## Selecting from crystals that contain sulfur by band gap

This search aimed to find, among 9 crystals that contain sulfur, one whose band gap came within 0.1 eV of 1.0 eV. Each candidate was calculated in turn with PBE+D3 using Quantum ESPRESSO 7.5. These calculations were based on structures that had earlier been relaxed with PBE+D3(BJ). For all candidates, the mean atomic mass had already been established. It is listed below.

<table>
<tr><th>candidate</th><th>structure</th><th>mean atomic mass (u)</th></tr>
<tr><td>In6TeSe3S2</td><td>Cm</td><td>93.13</td></tr>
<tr><td>In6Te2Se3S</td><td>Cm</td><td>101.09</td></tr>
<tr><td>InS</td><td>P6_3/mmc</td><td>73.44</td></tr>
<tr><td>InAuSeS</td><td>P3m1</td><td>105.71</td></tr>
<tr><td>In4Se3S</td><td>P-6m2</td><td>91.03</td></tr>
<tr><td>InTlS3</td><td>R3m</td><td>83.08</td></tr>
<tr><td>SiS2</td><td>CdI2 type</td><td>30.74</td></tr>
<tr><td>GaInS2</td><td>P6_3mc</td><td>62.17</td></tr>
<tr><td>TeS2</td><td>C2</td><td>63.91</td></tr>
</table>

Earlier results for crystals that contain sulfur showed that those with a higher mean atomic mass mostly had a smaller band gap, and this guided the choice of candidates. Starting with In6Te2Se3S, the band gap was found to be 0.3 eV. As the result lay below the target, TeS2 was taken next for its lower mean atomic mass of 63.91 u, and it gave 0.9 eV. With this result the crystal being looked for had been found, after two runs.